For Au (fcc), the lattice parameter a is to reach 3.803 Å, within 0.020 Å. The share of Au replaced by Rh needed for this is found with r2SCAN calculations in VASP. The calculations cover only the settings 0, 25, 50, 75 and 100 %.

A first run is made at 0 %. The result is 4.129 Å. Too high a result at the end of the range leaves only one direction open. The first run gave such a result. The next run therefore uses 50 %. It yields 3.981 Å.

The result moved the right way, not far enough. The search goes on to 100 %, which gives 3.805 Å. With this, the target is reached. Three runs were needed in total.